The aim is to find, among 14 crystals that contain tungsten, one with a minimum direct gap of 1.221 eV (tolerance 0.030 eV). Candidates are calculated one by one using rev-vdW-DF2 in Quantum ESPRESSO 7.5. The candidates and their formation energies, as obtained in earlier calculations, are as follows:

| candidate | structure | formation energy (eV/atom) |
|---|---|---|
| W3MoSe3S5 | Pm | -0.8350 |
| WMo3Se8 | Pmm2 | -0.6516 |
| WMoSe4 | P-3m1 | -0.6185 |
| WS3 | P4/ncc | -0.4256 |
| W4TeSe5S2 | P3m1 | -0.5604 |
| WMoTe3Se | P-3m1 | -0.2132 |
| NbReW2Te8 | Pmm2 | -0.1162 |
| W4TeSe6S | Cm | -0.5247 |
| WTeS | P6_3mc | -0.4296 |
| WMoTe3Se | C2/m | -0.2295 |
| WMoS4 | Pmma | -1.0045 |
| WMo3Te6Se2 | Cm | -0.3003 |
| WMoTeSe3 | P-3m1 | -0.4591 |
| W3MoS8 | Pmm2 | -0.9853 |

Earlier work on crystals that contain tungsten suggests that their formation energies and minimum direct gaps mostly move in opposite directions, a higher formation energy going with a smaller minimum direct gap. That guided the selection here.

Starting with WMoTe3Se (P-3m1), the calculated minimum direct gap is 0.882 eV. To bring the value up, a candidate with a lower formation energy is needed. W4TeSe6S, whose formation energy is -0.5247 eV/atom, gives 1.200 eV. That matches 1.221 eV closely enough, so the search stops after two runs.